Goal: find the pressure that brings the volume per atom of InSe (P6_3/mmc) to 27.89 Å³, give or take 0.08 Å³. Method: LDA, code: SIESTA 5.4.2. Runs are possible only at 0, 0.5, 1 and 2 GPa.

A first calculation at 0 GPa yields 28.78 Å³. The value so far is too high. Since pressure lowers the volume per atom, the next setting to try is 0.5 GPa, which gives 28.33 Å³. From the last two runs, a straight line predicts the target at roughly 0.99 GPa. The nearest setting on offer is 1 GPa. It yields 27.94 Å³. This is within the tolerance, and the search is complete after three runs.